This section locates the thickness of a film with (11-20) faces at which the calculated mean nearest-neighbour distance of ZrTaN2 (P-6m2) equals 2.083 Å, within 0.004 Å. All runs use PET-OMAD-S in UPET. Runs can be carried out only at 4.6, 6.1, 7.7 and 9.2 Å, with no intermediate settings.

The first run, at 9.2 Å, gives 2.125 Å.

The first run used a setting at one end of the available range and gave a value above the target, so only settings on one side remain. The next run, at 6.1 Å, gives 2.084 Å.

No further adjustment is required, as this result meets the tolerance.